## Looking through crystals that contain tin for a set value of mean nearest-neighbour distance

We are looking for a crystal with a mean nearest-neighbour distance of 2.473 Å, give or take 0.040 Å, among 16 crystals that contain tin. Each candidate is calculated in turn with SevenNet-0, using SevenNet.

Below, for each candidate, is its mean atomic mass, which is known beforehand.

<table>
<tr><th>candidate</th><th>mean atomic mass (u)</th></tr>
<tr><td>MnRuSn4 (I422)</td><td>105</td></tr>
<tr><td>GeSnPbC (P3m1)</td><td>103</td></tr>
<tr><td>NiAg2Sn (Heusler)</td><td>98</td></tr>
<tr><td>CaTa2SnO7 (Imma)</td><td>58</td></tr>
<tr><td>HgSn3Te3Se (Amm2)</td><td>127</td></tr>
<tr><td>Si3Ge4Sn (P-43m)</td><td>62</td></tr>
<tr><td>In6Au2Sn (P-3m1)</td><td>134</td></tr>
<tr><td>SrLa2Sn3O9 (P-3m1)</td><td>58</td></tr>
<tr><td>Ba3NbSn2O9 (P-3m1)</td><td>59</td></tr>
<tr><td>Li2SnTe3 (Imm2)</td><td>86</td></tr>
<tr><td>MgSnO2 (Pm)</td><td>44</td></tr>
<tr><td>ZrSiGeSnO8 (Pm)</td><td>37</td></tr>
<tr><td>CdSnO3 (C2/m)</td><td>56</td></tr>
<tr><td>BaZr2SnO6 (P4/mmm)</td><td>53</td></tr>
<tr><td>CuSn2O3 (Cmm2)</td><td>58</td></tr>
<tr><td>Mg2SiSnSb4 (I-4)</td><td>85</td></tr>
</table>

Among crystals that contain tin, a higher mean atomic mass has mostly gone with a larger mean nearest-neighbour distance in earlier results. The search uses this as a guide. Starting with CuSn2O3: 2.047 Å. The value falls short, so we pick NiAg2Sn, with a higher mean atomic mass of 98 u. Result: 2.826 Å. The last two results, joined by a straight line, point to a mean atomic mass of about 80 u. Running Mg2SiSnSb4 (85 u), the nearest remaining, gives 2.706 Å. A straight line through the last two results puts the target at a mean atomic mass of about 60 u. Of those left, Ba3NbSn2O9 (59 u) is nearest, and it gives 2.256 Å. On a straight line through the last two results, the target would lie at a mean atomic mass of roughly 72 u. Among the remaining candidates Si3Ge4Sn comes closest, with 62 u. It gives 2.459 Å. That matches the target of 2.473 Å. Search closed after five runs.